We look for the biaxial strain in the (010) plane that brings the volume per atom of Ni2Pd2Si3Ge (Pm) to 13.88 Å³, within 0.01 Å³, using MACE-MPA-0 calculations in MACE. We can compute the crystal only at -0.75, 0, +0.75 and +1.5 %.

The search opens at 0 % with a result of 13.84 Å³. The value so far is too low. Since stretching a crystal usually gives it more volume, the next run moves to +0.75 %, which gives 13.88 Å³. This result lies close enough to the target of 13.88 Å³, and the search ends after two runs.